The question addressed here is which pressure gives CuPt (R-3m) a c-axis Drude plasma energy of 5.129 eV, with a tolerance of 0.010 eV. The answer is obtained from PBEsol calculations in VASP. The set of admissible settings is restricted to 0, 3, 6, 9 and 12 GPa.

At 9 GPa, the starting point, the calculation returns 5.083 eV. Being below the target, this result calls for a second run to show the direction of change. At 12 GPa, the value is 5.133 eV. The run at 12 GPa gives 5.133 eV, which satisfies the target of 5.129 eV. The search is complete after two runs.